At which strain along [1-100] under uniaxial stress does the density of In2TlP3 (P3m1) reach 5.436 g/cm³, within 0.005 g/cm³? Calculations with PBE+D3(BJ) in CP2K 2026.2 answer this. The available settings are limited to 0, +1.5, +3 and +4.5 %.

At 0 % the result is 5.509 g/cm³. So far the result is too high, and because stretching a crystal usually lowers its density, the search moves to +1.5 %: 5.475 g/cm³. The last two runs, joined by a straight line, put the target at about +3.2 %. The run at +3 %, nearest available, gives 5.439 g/cm³. The result is within the tolerance, and the search stops.